## Finding the biaxial strain in the (001) plane that gives Nb3CN2 (Pmmn) a target mean nearest-neighbour distance

Using PBE as run in Quantum ESPRESSO, calculations are performed for Nb3CN2 (Pmmn) at several values of the biaxial strain in the (001) plane until its mean nearest-neighbour distance lies within 0.002 Å of 2.152 Å. It should be kept in mind that the runs are restricted to the settings -3, -2, -1 and 0 %.

The first calculation, at -1 %, gives 2.190 Å. So far the value is too high. Since stretching a crystal usually moves its atoms apart, the next setting should lie on the side that corrects this, and -3 % was chosen. It gave 2.153 Å. The value now agrees with the target of 2.152 Å within the tolerance, and the search is complete after two runs.